The task is to find the biaxial strain in the (001) plane that brings the in-plane stress of PbTiO3 (P4mm) to -1.57 GPa, within 0.20 GPa. Each run is a calculation with PBE in VASP 6.6.1. The allowed settings are -1, -0.5, +0.5 and +1 %, and no others.

Start with a run at +1 %. This gives 1.48 GPa. We have a value that is too high. It is known that more stretching needs more tensile stress. That points the search toward +0.5 %. With +0.5 % we obtain 0.76 GPa.

From the last two points, a straight line predicts the target at roughly -1.12 %. We choose -1 %, which is closest. The result is -1.66 GPa. The value matches the target within the tolerance. The search is complete after three runs.

The next table summarizes the runs described so far. They are listed in the order in which they were carried out.

| strain (%) | in-plane stress (GPa) |
|---|---|
| 1 | 1.48 |
| 0.5 | 0.76 |
| -1 | -1.66 |